From a set of 9 crystals of space group P4/nmm that contain fluorine, a crystal with a minimum direct gap of 4.2 eV, within 0.1 eV, is to be found by successive PBE+D3(BJ) calculations with Quantum ESPRESSO.

For each candidate, the mean nearest-neighbour distance obtained in earlier calculations is summarised in the table below.

| candidate | mean nearest-neighbour distance (Å) |
|---|---|
| CaPbF4 | 2.291 |
| CaBiS2F | 2.510 |
| SrCaF4 | 2.276 |
| CaSnF4 | 2.238 |
| SrBiS2F | 2.564 |
| BaSnF4 | 2.347 |
| BaBiS2F | 2.635 |
| CaGeF4 | 2.137 |
| CaCdF4 | 2.224 |

For crystals of space group P4/nmm that contain fluorine, it is known from earlier results that the minimum direct gap is mostly smaller where the mean nearest-neighbour distance is larger. This relation is applied when candidates are chosen. Calculation of the first candidate, SrBiS2F, gives 0.9 eV. The result lies below the target, and the next candidate is therefore CaSnF4, whose mean nearest-neighbour distance is smaller at 2.238 Å. A value of 3.6 eV is obtained. Linear estimation based on the last two results indicates a mean nearest-neighbour distance of roughly 2.166 Å. The candidate nearest to this, CaGeF4 at 2.137 Å, results in 4.2 eV. This result is within the tolerance, so this crystal was identified as the one sought.